Which biaxial strain in the (0001) plane yields a density of 5.21 g/cm³ (within 0.01 g/cm³) for NaInO2 (R-3m)? We answer with revPBE+D3 calculations in SIESTA. The set of possible settings consists of 0, +0.8, +1.6 and +2.4 % and nothing in between.

At +0.8 %, the first calculation yields 5.33 g/cm³.

The current result is too high. We use the fact that stretching a crystal usually lowers its density and choose +1.6 % as the next setting. This run gives 5.27 g/cm³.

Through the last two results, a straight line hits the target near +2.40 %. At +2.4 %, the nearest setting we can use, we get 5.21 g/cm³.

That is close enough to the target 5.21 g/cm³, and the search ends. It takes three runs in total.